Which of 15 crystals that contain lead has a formation energy of -2.501 eV/atom, within 0.100 eV/atom? We calculate the formation energy candidate by candidate with PBEsol in VASP.

The following table gives the known mean atomic mass of each candidate:

```
candidate       structure  mean atomic mass (u)
Si2PbC3             I-4m2                    50
SrAl2PbO6          P4/mmm                    44
BaScNbPbO6             R3                    58
In2Pb        antifluorite                   146
HfTi2Pb3Se9          Cmmm                   107
Cd2PbS3              Imm2                    88
Zr2PbO3             P-6m2                    73
HgPbSe             P4/nmm                   162
BaZrSnPbO6           Pmm2                    65
LaGaPb           P6_3/mmc                   139
Hg2Pb2Te3Se          Fmm2                   160
Sr2CrPbO6           Fm-3m                    53
HfTi2Pb3O9           Cmm2                    69
WGe4PbO8             P2/m                    58
ZrPbSeO2           P4/mmm                    82
```

Earlier results for crystals that contain lead show that those with a higher mean atomic mass mostly have a higher formation energy. This guides the choice of the next candidate.

Candidate one is ZrPbSeO2, which yields -1.896 eV/atom.

To lower the result, we pick BaScNbPbO6, whose mean atomic mass is lower at 58 u. The calculation gives -2.832 eV/atom.

A linear estimate from the last two results places the target near a mean atomic mass of 66 u. We take BaZrSnPbO6, the closest remaining candidate at 65 u, and obtain -2.464 eV/atom.

With its value inside the tolerance around the target of -2.501 eV/atom, this crystal completes the search after three runs.